Among 15 crystals of space group I-4m2, an elastic constant C44 of 16.91 GPa (tolerance 3.00 GPa) is sought. Each candidate is calculated in turn with LDA using SIESTA. The mean nearest-neighbour distance of each candidate is known from previous calculations:

```
candidate   mean nearest-neighbour distance (Å)
Ge2Sn3C                                  2.4503
Al2CuAsSe2                               2.4016
ScNbSiGeO8                               1.7457
SiGeSn2O8                                1.7604
Al2CuAsS2                                2.3013
Al2InAs3                                 2.4771
MgZn2SeS2                                2.3464
YSc2InN4                                 2.2220
Ga3AsN2                                  2.0574
Al2CuAsTe2                               2.4948
MgScS2I                                  2.5252
Mg3Te2Se                                 2.6809
Cd3Te2Se                                 2.7063
Ge2Pb3C                                  2.5460
Be5SeS4                                  2.0875
```

Trend from earlier results, limited to crystals of space group I-4m2: larger mean nearest-neighbour distance, mostly lower elastic constant C44. Candidates are picked accordingly. The search starts with YSc2InN4, which gives 138.04 GPa. This is too high, so the next candidate has a larger mean nearest-neighbour distance: Mg3Te2Se, with 2.6809 Å. It gives 18.16 GPa. The target value 16.91 GPa is met by this crystal, and the search stops.